The formation energy of crystals of space group Cm and a search for a chosen value

This search asks which of 12 crystals of space group Cm reaches a formation energy of -2.0628 eV/atom, within 0.0700 eV/atom. We use PBE in VASP 6.6.1 and calculate one candidate at a time. For each candidate, the volume per atom is known from previous calculations. These values are collected here.

```
candidate,volume per atom (Å³)
Al3Ga2Sb3As2,27.44
Mg2Zn2SiGeO8,11.23
NaLi2C3N3O3,12.60
Hf2TiPb3O9,13.99
Ti2NbAl8,16.11
Al3In3As2P4,24.43
Ru2MoSi4Ge2,14.48
AlIn5P6,25.38
In4As3P,28.81
OsWP4,14.76
Mg2Zn2H5F3,10.39
CuAgGeTe3,29.86
```

A useful guide here comes from earlier results for crystals of space group Cm. In these, a larger volume per atom is mostly found together with a higher formation energy, and we chose candidates accordingly. We start with CuAgGeTe3. Its formation energy is -0.0901 eV/atom. We need to bring the value down, so the next crystal should have a smaller volume per atom. We pick Mg2Zn2SiGeO8 (11.23 Å³) and get -2.1001 eV/atom. This is the crystal we were looking for, so the search ends here after two runs.